Calculations with LDA in CP2K are made for one candidate after another, to find which of 10 crystals that contain silicon has a Fermi velocity of 4.9 ×10⁵ m/s within 0.2 ×10⁵ m/s. Structural relaxation had been carried out earlier with PBE, not with the method of these calculations.

The table below gives the known mean atomic mass of every candidate.

```
candidate          mean atomic mass (u)
Ca2AgSi (Amm2)                       54
Si3C (P3m1)                          24
CaSi2 (CdI2 type)                    32
NiSi2 (fluorite)                     38
La2CdSi (Amm2)                      105
FeSi (P6_3/mmc)                      42
FeSi (CsCl type)                     42
CdSiAs2 (R3m)                        73
Si2GeC (P3m1)                        35
VCo2Si (Heusler)                     49
```

Earlier results for crystals that contain silicon show that those with a higher mean atomic mass mostly have a lower Fermi velocity. This guides the choice of candidates.

1. The first candidate is FeSi (CsCl type), whose Fermi velocity comes out as 2.8 ×10⁵ m/s.
2. The result falls short of the target, so the search turns to a lower mean atomic mass. With Si3C, whose mean atomic mass is 24 u, the value is 5.0 ×10⁵ m/s.

This crystal is the one sought, and the search ends here.